**Looking for the right effective electron mass among crystals that contain cadmium**

In this exercise, we search 11 crystals that contain cadmium for one with an effective electron mass of 0.378 mₑ, to within 0.010 mₑ. Each candidate is calculated separately with BLYP+D3 in SIESTA. We start from the band gap of each candidate, which earlier calculations provide. The values are collected below.

| candidate | structure | band gap (eV) |
|---|---|---|
| Zn6Cd2TeSeS6 | Pm | 0.63 |
| ZnCd2Te3 | Cm | 0.59 |
| ZnCdCl4 | C2/m | 3.62 |
| CaZn2CdO4 | Amm2 | 0.98 |
| Cd6TeS5 | Cm | 0.56 |
| CdF2 | fluorite | 2.88 |
| CdS | P6_3mc | 1.20 |
| Cd12TeSeS10 | P1 | 0.87 |
| CdHgCl4 | C2/m | 2.45 |
| Cd6SeS5 | Cm | 1.10 |
| MgCdCl4 | C2/m | 3.85 |

Among crystals that contain cadmium, earlier results show the effective electron mass mostly rising with the band gap: a larger band gap usually means a larger effective electron mass. This guides the search.

Our first run is for CdS, which gives 0.125 mₑ. Too low. Next is CdF2, whose band gap is larger, at 2.88 eV. Its result is 0.377 mₑ. We are within the tolerance now, so the search stops here with this crystal after two runs.